**Which pressure gives GaInAsP (P3m1) the wanted minimum direct gap**

I want to know at which pressure the minimum direct gap of GaInAsP (P3m1) reaches 0.91 eV, within 0.01 eV. I answer this with HSE06+D3(BJ) calculations in VASP 6.6.1. The geometries come from an earlier relaxation with PBEsol. The available runs cover 0, 1, 2, 3 and 4 GPa and nothing in between.

The run at 0 GPa comes out at 0.66 eV.

My first run used a setting at one end of the available range, and the value came out too low. That left only the settings on one side. I ran 2 GPa next, and it gave 0.79 eV.

A straight line through the last two runs reaches the target at about 3.8 GPa. The nearest setting available is 4 GPa, which gives 0.91 eV.

This lies close enough to the target of 0.91 eV, and I stopped after three runs.